The aim is to locate the biaxial strain in the (0001) plane for which Mg2AsI (R3m) has a strain normal to the plane of -0.997 %, accurate to 0.200 %, and VASP calculations at the PBEsol level serve this purpose. It should be kept in mind that the available settings are limited to -3, -1.5, +1.5 and +3 %.

At +3 %, the initial calculation yields -2.058 %.

The result so far was too low, and since a crystal that is stretched in a plane usually gets thinner across it, the next run used +1.5 %, which gave -1.035 %.

The search is complete after two runs: +1.5 % gives -1.035 %, which meets the target.